This brief seeks the share of Sn replaced by Ge that brings the lattice parameter c of Si5Sn3 (Cm) to 7.023 Å within 0.020 Å, using PBEsol in GPAW. No settings other than 0, 33.3, 66.7, 83.3 and 100 % are available for calculation.

The first run, at 66.7 %, gives 6.893 Å.

The result falls short of the target. To find the direction, a second run is made at 33.3 %, which gives 7.023 Å. The result is close enough to the target, and no further runs are needed.